For TaNbRu2 (P4/mmm), we look for the biaxial strain in the (001) plane at which the density equals 12.636 g/cm³ within a tolerance of 0.020 g/cm³. The answer is found by running PBE calculations in CP2K at several settings. Runs can be carried out at -3.6, -2.4, -1.2 and 0 % and at no other settings.

Starting at 0 %, the value obtained is 12.234 g/cm³. The result up to here was too low. Given that stretching a crystal usually lowers its density, the appropriate next setting was -2.4 %, and it gave 12.479 g/cm³. According to a linear estimate based on the last two runs, the target is reached at about -3.9 %. The nearest available setting is -3.6 %, where the result is 12.633 g/cm³. As this lies within the tolerance of the target, the search ended at this point.